Among 11 crystals of space group Cmcm that contain boron, we look for one with a volume per atom of 8.21 Å³, within 0.20 Å³, calculating the volume per atom with PBE in the unnamed code for one candidate at a time.

The mean atomic mass of each candidate is already available, as the following table shows.

```
candidate	mean atomic mass (u)
FeB	33.33
MnB	32.87
Fe2WB3	54.66
Fe2NiB3	33.80
GaWB	88.12
AlWB	73.88
Mo3B	74.67
CoB	34.87
Fe2PtB3	56.53
NiB	34.75
CoNi2B3	34.79
```

Earlier results for crystals of space group Cmcm that contain boron show that those with a higher mean atomic mass mostly have a larger volume per atom, and we use this to guide the choice among them. The first candidate is Mo3B, with a volume per atom of 13.26 Å³. Being above the target, this calls for a candidate with a lower mean atomic mass. MnB, at 32.87 u, gives 8.31 Å³. That result lies within the tolerance, which makes this crystal the one sought. The search took two runs in total.